Among 11 crystals that contain nitrogen, the workflow seeks one with a minimum direct gap within 0.1 eV of 4.5 eV, calculating the minimum direct gap with PBE+D3 in PySCF for one candidate at a time. All calculations use structures relaxed earlier with PBEsol. The mean atomic mass of each candidate is already known:

\begin{tabular}{lr}
\hline
candidate & mean atomic mass (u) \\
\hline
Sn3N4 (P6\_3) & 58.88 \\
Si3N4 (P6\_3/m) & 20.04 \\
Sn3N4 (P31c) & 58.88 \\
Ge3N4 (P6\_3/m) & 39.13 \\
AlGa2BN4 (Pm) & 29.16 \\
Ca2BrN (R-3m) & 43.52 \\
Al2GaInN4 (P-42m) & 36.82 \\
Sn3N4 (I-43d) & 58.88 \\
GaAlN2 (P3m1) & 31.18 \\
Al2Ga3InN6 (P3m1) & 38.50 \\
Sn3N4 (Fd-3m) & 58.88 \\
\hline
\end{tabular}

Within crystals that contain nitrogen, candidates with a higher mean atomic mass have mostly shown a smaller minimum direct gap in earlier results, which directs the selection.

Run 1: AlGa2BN4, giving 2.9 eV.

Next, with a lower mean atomic mass: Si3N4 (20.04 u), giving 4.5 eV.

The crystal therefore meets the target 4.5 eV, which completes the search.